# Tuning the minimum direct gap of Na2AsPH8O10 (Pm) by pressure

We looked for the pressure at which Na2AsPH8O10 (Pm) has a minimum direct gap of 5.3 eV, to within 0.1 eV, using r2SCAN in VASP. Only the settings 0, 3, 6 and 9 GPa were available for the runs.

Starting at 0 GPa, we obtained 5.1 eV.
After the first run at the end of the range gave too low a value, the only settings left were on one side of it. We ran 3 GPa next. The result was 5.3 eV.
With that, the target was met and the search was closed.